## Debye temperature among crystals that contain zirconium

Among 13 crystals that contain zirconium, one is sought whose Debye temperature equals 499.2 K, to within 20.0 K. Candidates are calculated one after another with r2SCAN, using the unnamed code. The table below lists the volume per atom of every candidate, taken from earlier calculations.

| candidate | volume per atom (Å³) |
|---|---|
| ZrHfS4 (I-4m2) | 23.9 |
| Zr2TaC2N (P-3m1) | 12.0 |
| Zr2TaNbN4 (P-6m2) | 11.3 |
| ZrTiC2 (I4_1/amd) | 11.7 |
| Zr2TeSe (Amm2) | 22.1 |
| ZrTeO (P2_13) | 18.7 |
| Ba2ZrTaO6 (Fm-3m) | 14.3 |
| ZrHfCO (P4/mmm) | 12.3 |
| ZrNb (Cmmm) | 20.2 |
| ZrAl2O5 (Cmcm) | 11.1 |
| Li5ZrAs2N (P4/mmm) | 15.2 |
| ZrV2C3 (I4/mmm) | 10.4 |
| MgZr2As3Cl (P4/mmm) | 22.2 |

The choice of candidates rests on earlier findings for crystals that contain zirconium, according to which their volumes per atom and Debye temperatures mostly vary in opposite directions. The initial candidate, ZrV2C3, gives a value of 821.5 K. Because this value is above the target, the next calculation concerns ZrTeO, whose volume per atom is larger, at 18.7 Å³. It returns 314.7 K. A linear estimate based on the last two calculations gives a volume per atom of approximately 15.7 Å³. The search continues with Li5ZrAs2N, whose volume per atom of 15.2 Å³ is the nearest available, and obtains 487.5 K. This crystal is therefore the one sought, and the search concludes.